A density of 5.50 g/cm³, to within 0.20 g/cm³, is the aim of a search among 13 crystals that contain sulfur. Candidates are calculated one at a time with PBEsol in VASP.

The table below gives the mean atomic mass, which is known beforehand for each candidate.

| candidate | structure | mean atomic mass (u) |
|---|---|---|
| GeSnTe3S | P1 | 101.0 |
| Ta4S5O5 | P-1 | 68.9 |
| NaS | zinc blende | 27.5 |
| LiGaS2 | I-42d | 35.2 |
| GeCS4 | I-4 | 35.5 |
| Mg2Cd4Te3S3 | P3m1 | 81.4 |
| AlInHgTe2S2 | C2 | 94.5 |
| SnBiPS6 | R3 | 61.2 |
| Rb2Pt3Se2S2 | Fmm2 | 108.7 |
| Mn3Co3S2O4 | C2/m | 39.1 |
| InPS4 | I-4 | 45.7 |
| AlAuS2 | R-3m | 72.0 |
| Li3NbS4 | P-43m | 30.2 |

For crystals that contain sulfur, a higher mean atomic mass has mostly been found together with a higher density. The next candidate is chosen on this basis.

1. The first candidate is Rb2Pt3Se2S2, for which a density of 7.01 g/cm³ is obtained.
2. The result exceeds the target, and a candidate with a lower mean atomic mass is therefore chosen, namely Mg2Cd4Te3S3 (81.4 u). It yields 4.72 g/cm³.
3. A mean atomic mass of about 90.7 u is estimated for the target by a straight line through the last two points. AlInHgTe2S2, with 94.5 u, comes nearest and yields 5.49 g/cm³.

The target value of 5.50 g/cm³ is reached with this crystal, after three runs in total.